Share of Nb replaced by Ti needed for a given volume per atom in ZrNb3B8 (P6/mmm)

Target: a volume per atom of 9.466 Å³ ± 0.020 Å³ for ZrNb3B8 (P6/mmm). Setting varied: share of Nb replaced by Ti. Method: r2SCAN, run in the unnamed code. Only the settings 0, 33.3, 66.7 and 100 % are available for runs.

First run: 33.3 %, giving 9.317 Å³. Since the value is too low and the direction is not yet known, the next run is at 100 %. It gives 9.002 Å³.

A linear estimate from the last two runs gives about 2 %. The next run uses the nearest setting, 0 %, and gives 9.476 Å³. That is within the tolerance. The search stops here, after three runs.